# Screening crystals that contain platinum by longitudinal speed of sound

The question is which of 13 crystals that contain platinum has a longitudinal speed of sound of 4.80 km/s, within 0.06 km/s. The longitudinal speed of sound is calculated with PET-OMat-S in UPET, one candidate at a time. The candidates and their known mean atomic masses are as follows.

```
candidate     structure  mean atomic mass (u)
Hf2NiPtSi4           Pm                 90.39
PtBi          CsCl type                202.03
Al2NiPt          Pmn2_1                 76.93
CoNi2Pt3           P2/m                126.93
Fe5Ni3Pt2          P2/m                 84.55
V2NiPtSi2           R3m                 68.64
Mn2Ni3Pd2Pt        Pmm2                 86.73
Fe3Pt        Cu3Au type                 90.65
Ti2TaNi6Pt3        Pmm2                101.17
Pd5PtGe3           Amm2                105.01
Zr2TiPtSi4           Pm                 67.22
ZrPtSi2            Pmma                 85.62
CoPt2IrSi4           Pm                 94.21
```

Earlier results for crystals that contain platinum show that those with a higher mean atomic mass mostly have a lower longitudinal speed of sound. I used this to choose the candidates.

I started with PtBi. Its longitudinal speed of sound comes out as 2.87 km/s. The result is below the target, so I took Pd5PtGe3, with a lower mean atomic mass of 105.01 u. It gives 4.22 km/s. Below the target. Al2NiPt has a lower mean atomic mass, 76.93 u, and gives 4.83 km/s. This crystal is the one being sought, so the search ends after three runs.